### Searching among crystals of space group Cm for a given minimum optical phonon frequency

Which of 11 crystals of space group Cm reaches a minimum optical phonon frequency of 48.93 cm⁻¹, within 2.00 cm⁻¹, is settled by calculation. With MACE-MPA-0 in MACE, the candidates are treated one at a time. We begin from the bulk modulus of the candidates, available from earlier calculations and listed below.

```
candidate     bulk modulus (GPa)
MnHg5Te4Se2                 36.8
In5Sb2As2P                  47.4
ZrSn3Se2S6                  32.2
Cu2HgSiTe3Se                46.5
NbGa2SbO8                  153.1
ZrSnPb2Se6                  14.2
AlGaIn3P5                   78.2
Al3GaIn2P6                  84.8
GeSn7                       39.7
MgBe3O4                    171.7
AlIn5As6                    55.2
```

Within crystals of space group Cm, earlier results show a higher bulk modulus mostly paired with a higher minimum optical phonon frequency, and this is what guides the choice here. For NbGa2SbO8, the first candidate, the calculation gives a minimum optical phonon frequency of 86.72 cm⁻¹. To bring the value down, we move to a lower bulk modulus and take Al3GaIn2P6, at 84.8 GPa. The calculation gives 65.94 cm⁻¹. By a linear estimate the target should lie at a bulk modulus of about 28.9 GPa. No remaining candidate is closer than ZrSn3Se2S6, at 32.2 GPa, and its result is 49.32 cm⁻¹. Since the result is within the tolerance, the search has found its crystal.